Calculations with PET-OMAD-S in UPET are used to find the strain along [0001] under uniaxial stress at which Ti3Nb2CN4 (R3m) has a volume per atom of 9.944 Å³, to within 0.007 Å³. The choice is limited to -2, -1, 0, +1 and +2 %, because runs were possible only at these settings.

At 0 %, the first calculation gives 9.899 Å³. Up to this point the value was too low. It is known that stretching a crystal usually gives it more volume, so the search moved to +2 % and obtained 9.965 Å³. A straight line through the last two runs reaches the target at about +1.4 %. The nearest available setting is +1 %, which gives 9.930 Å³. Both +1 % and +2 % miss the target of 9.944 Å³, one from above and one from below, and no setting lies between them. The closer one is +1 %, which gave 9.930 Å³. Drawing a straight line between the two results gives about +1.4 % for the target.